### Determination of the pressure that sets the change in volume per atom of CdPbO2 (P4mm)

Target: a change in volume per atom of -8.1 % for CdPbO2 (P4mm), within 0.4 %. Parameter: pressure. Method: rev-vdW-DF2 in VASP 6.6.1. Permitted settings for the runs: 1.5, 3, 4.5 and 6 GPa.

A first calculation at 1.5 GPa yields -5.0 %. Starting from an end setting gave a result that is too high. The search therefore proceeds in the one direction left open, to 4.5 GPa, where the result is -10.9 %. A linear estimate from the last two points puts the target near 3.1 GPa. The run at 3 GPa, the closest available setting, gives -8.3 %. The deviation from the target is within the tolerance, which ends the search.